### Finding the biaxial strain in the (001) plane that gives WMo3Te4S4 (Pm) a chosen density

This section determines the biaxial strain in the (001) plane that brings the density of WMo3Te4S4 (Pm) to 7.03 g/cm³ within 0.01 g/cm³. The calculations use r2SCAN+D3(BJ) in GPAW 26.7.0. The calculations cover only the settings 0, +0.5, +1 and +1.5 %.

A first calculation at 0 % returns 7.12 g/cm³. The value so far is too high. Since stretching a crystal usually lowers its density, the next run moves to +1 %, which gives 7.06 g/cm³. The last two runs, joined by a straight line, point to roughly +1.50 %. We choose +1.5 %, the nearest available setting, and find 7.03 g/cm³. Here the result reaches the target of 7.03 g/cm³ within the tolerance, and the search ends.

All runs from the preceding discussion appear in the table below in the order of their execution.

```json
[
  {"strain (%)": 0, "density (g/cm³)": 7.12},
  {"strain (%)": 1, "density (g/cm³)": 7.06},
  {"strain (%)": 1.5, "density (g/cm³)": 7.03}
]
```